## Finding the share of Al replaced by Pb that gives Al4Sb3As (I-42m) a wanted lattice parameter c

We want the lattice parameter c of Al4Sb3As (I-42m) to come to 12.237 Å, within 0.020 Å, by changing the share of Al replaced by Pb. Calculations with PBEsol in VASP 6.6.1 show when it does. The choice is limited to 0, 6.25, 12.5 and 25 %, the only settings at which runs can be made.

The search begins at 6.25 %, which gives 12.143 Å. The result lies below the target. A second run at 25 % shows which way to go: it gives 12.434 Å. From the last two runs, a linear estimate puts the target at about 12.3 %. At 12.5 %, the nearest available setting, the result is 12.246 Å. That is close enough to the target of 12.237 Å, and we are done after three runs.